Finding the biaxial strain in the (0001) plane at which GaN (wurtzite) reaches a target maximum zone-centre phonon frequency without LO shift

The question is at which biaxial strain in the (0001) plane the maximum zone-centre phonon frequency without LO shift of GaN (wurtzite) reaches 672.67 cm⁻¹, within 0.60 cm⁻¹. We answer it with PBEsol calculations in VASP. The available runs are at -0.5, 0, +0.5 and +1 % only.

We start at 0 % and get 677.13 cm⁻¹. Too high, and with a single point the direction is unclear. A second run at +1 % gives 668.88 cm⁻¹. A straight line through the last two runs reaches the target at about +0.54 %. The nearest available setting is +0.5 %, and it gives 672.87 cm⁻¹. That is inside the tolerance. No further runs are needed.